The transverse strain of CdPbTeSe (R3m) as a function of strain along [0001] under uniaxial stress

To pin down the strain along [0001] under uniaxial stress at which CdPbTeSe (R3m) had a transverse strain of −0.31 %, within 0.05 %, a series of r2SCAN runs was made in the unnamed plane-wave code. Only a fixed set of settings was available for the simulations: -1.6, -0.8, +0.8 and +1.6 %.

The first run, at −1.6 %, gave 0.54 %.

The value so far was too high. Since a crystal that is stretched in one direction usually shrinks across it, the next run used −0.8 %, which gave 0.26 %.

Fitting a straight line to the last two runs gave an estimate of about +0.83 %. The closest available setting was +0.8 %, and it yielded −0.28 %.

The run at +0.8 % gave −0.28 %, close enough to −0.31 %, and the search ended after three runs.

For reference, the runs appear below in the sequence in which they were performed.

| strain (%) | transverse strain (%) |
|---|---|
| −1.6 | 0.54 |
| −0.8 | 0.26 |
| 0.8 | −0.28 |